The aim is to find the strain along [001] under uniaxial stress at which CoIrSi2 (P2_1) has a uniaxial stress of −5.45 GPa, to within 0.50 GPa. I use MACE-MPA-0 in MACE 0.3.16. I can run calculations only at the following settings: -2.4, -1.2, +1.2 and +2.4 %.

Starting at +1.2 %, I get 2.23 GPa. My current result is too high, and more stretching needs more tensile stress. I therefore chose −2.4 % and obtained −5.32 GPa. This result lies within the tolerance of the target, and I stop after two runs.